The question is which of 11 crystals of space group I-42m has a formation energy of -3.197 eV/atom, within 0.100 eV/atom. The formation energy is calculated with PBEsol in GPAW 26.7.0, one candidate at a time. The volume per atom of every candidate is available from previous calculations, listed below.

| candidate | volume per atom (Å³) |
|---|---|
| In2CdGeP4 | 23.706 |
| ZrZnCu2Se4 | 22.553 |
| Zr2HfSiO8 | 10.546 |
| Ag3AsSe4 | 25.272 |
| KScZr2O6 | 12.623 |
| Zr3HfO8 | 10.989 |
| TiAg4S4 | 20.975 |
| ZrZnCu2S4 | 19.405 |
| Rb2HgSnTe4 | 35.103 |
| GaInTl2Se4 | 26.141 |
| Mg2InCuS4 | 21.648 |

What helps in picking candidates is that, for crystals of space group I-42m, earlier results mostly pair a larger volume per atom with a higher formation energy. I started with Ag3AsSe4, which gives -0.013 eV/atom. We are above the target, so I chose Zr2HfSiO8, which has a smaller volume per atom (10.546 Å³). The calculation gives -3.346 eV/atom. A straight line through the last two results puts the target at a volume per atom of about 11.204 Å³. Of the remaining candidates, Zr3HfO8 comes nearest (10.989 Å³), and it gives -3.527 eV/atom. The result for Zr3HfO8 moved away from the target. The volume per atom is a guide here, not the whole story. We are below the target, so I chose KScZr2O6, which has a larger volume per atom (12.623 Å³). The calculation gives -3.128 eV/atom. So this crystal is the one, found after four runs.